Finding the share of W replaced by Co that gives TaWMo (P3m1) a target volume per atom

At which share of W replaced by Co does TaWMo (P3m1) attain a volume per atom of 15.6 Å³, within 0.1 Å³? EAM calculations in LAMMPS address this. We considered exclusively the values 0, 33.3, 66.7 and 100 %.

At 0 %, the initial calculation yields 16.4 Å³. Here the first setting, taken from one end of the range, gave too high a result. Consequently, the search moves to 66.7 %, which gives 15.6 Å³. Since this matches the target of 15.6 Å³ within the tolerance, no further runs are needed.